Of 9 crystals that contain indium, I want the one whose Debye temperature is 291.19 K, within 20.00 K. Calculations with PET-OMat-S in UPET are done for one candidate at a time. Below, the candidates are listed with their mean nearest-neighbour distance, taken from earlier calculations.

| candidate | mean nearest-neighbour distance (Å) |
|---|---|
| Al5InAs4P2 (Pmm2) | 2.4580 |
| Y3AlInN5 (R3m) | 2.3393 |
| GaInBN3 (Imm2) | 1.8501 |
| AlIn3Pd2 (Cmmm) | 2.6830 |
| ScAl2In2N5 (C2/m) | 2.1274 |
| In2BSbAs2 (Imm2) | 2.3347 |
| AlGaInAs3 (Pm) | 2.5165 |
| InNi3AgBi (P3m1) | 2.6452 |
| Al2InB5N8 (I-4m2) | 1.6605 |

For crystals that contain indium, those whose mean nearest-neighbour distance is larger have mostly had a Debye temperature that is lower, according to earlier results. That guides which candidate comes next. The calculation for Al2InB5N8, the first candidate, gives 912.39 K. Since the value is too high, a larger mean nearest-neighbour distance is needed. InNi3AgBi has 2.6452 Å and gives 207.08 K. The last two results, on a straight line, call for a mean nearest-neighbour distance near 2.5278 Å. AlGaInAs3 comes closest with 2.5165 Å and gives 296.15 K. This is the crystal that was looked for, so the search ends here.